# A worked search through crystals of three elements for a given maximum zone-centre phonon frequency without LO shift

The question is which of 13 crystals of three elements has a maximum zone-centre phonon frequency without LO shift of 371.15 cm⁻¹, within 20.00 cm⁻¹. It is answered by calculating the maximum zone-centre phonon frequency without LO shift of the candidates one by one, with PBEsol in VASP. The table below gives the mean nearest-neighbour distance for each candidate, as obtained in earlier calculations.

```
candidate  structure  mean nearest-neighbour distance (Å)
Sr2AsI          R-3m                                3.168
LiYS2          I-42d                                2.499
AlGaO3           R3c                                1.885
Cd2As2O7        C2/m                                1.800
Nb2AsP         P-6m2                                2.545
TiNbAl6         C2/m                                2.695
Zr2RuC      P6_3/mmc                                2.410
CaZn2O3        I-4m2                                2.028
SiCN2         Pmn2_1                                1.533
Li2InNi        F-43m                                2.651
LiBiO3          C2/m                                2.106
LiAuGe      P6_3/mmc                                2.662
Ba2MgS3        P-3m1                                2.930
```

Earlier results for crystals of three elements show that those with a larger mean nearest-neighbour distance mostly have a lower maximum zone-centre phonon frequency without LO shift. This is used to guide the choice of the next candidate. A value of 290.47 cm⁻¹ is obtained for Ba2MgS3, the first candidate. A smaller mean nearest-neighbour distance should bring the value up, so TiNbAl6 is chosen, with 2.695 Å. Its result is 353.56 cm⁻¹. Since the result is close enough to the target, 371.15 cm⁻¹, this crystal is taken as the answer.